This entry records a search among 8 crystals that contain carbon for a minimum direct gap of 1.1 eV, within 0.1 eV. I run PBEsol+D3(BJ) in Quantum ESPRESSO for one candidate at a time. I used structures relaxed with r2SCAN as input for these calculations. The candidates and their mean atomic masses, which are already known:

```
candidate          mean atomic mass (u)
SiC (P6_3mc)                      20.05
NaAuC2N2 (R-3)                    45.33
In4CO4 (Cmc2_1)                   59.48
SiC (wurtzite)                    20.05
Al4CO4 (Cmc2_1)                   20.44
SiC (zinc blende)                 20.05
Ga4CO4 (Cmc2_1)                   39.43
SiC (R3m)                         20.05
```

The choice is guided by earlier results for crystals that contain carbon, where a higher mean atomic mass has mostly come with a smaller minimum direct gap. For SiC (P6_3mc), the first candidate, I get 3.2 eV. To bring the value down I go to a higher mean atomic mass: Ga4CO4 at 39.43 u gives 2.7 eV. Too high, so I move to a higher mean atomic mass and pick In4CO4 (59.48 u). The result is 1.1 eV. I stopped here, since this crystal fits the target of 1.1 eV.